Target volume per atom for AlN (wurtzite): search over pressure

The question for AlN (wurtzite) is which pressure gives a volume per atom of 10.309 Å³ within 0.010 Å³. Runs with PBEsol in ABINIT 10.8.3 settle it. Runs are possible only at 0, 1.5, 3, 4.5 and 6 GPa, so the answer is limited to these settings.

At 0 GPa, the first result is 10.456 Å³. So far the result is too high. It is known that pressure lowers the volume per atom. This points to 1.5 GPa as the next setting, which yields 10.379 Å³. A straight line through the last two runs reaches the target at about 2.9 GPa. The nearest available setting is 3 GPa, which gives 10.305 Å³. At 3 GPa the result, 10.305 Å³, is close enough to 10.309 Å³. That ends the search after three runs.

Every run described above appears in the following table, in order of execution.

\begin{tabular}{lr}
\hline
pressure (GPa) & volume per atom (Å³) \\
\hline
0 & 10.456 \\
1.5 & 10.379 \\
3 & 10.305 \\
\hline
\end{tabular}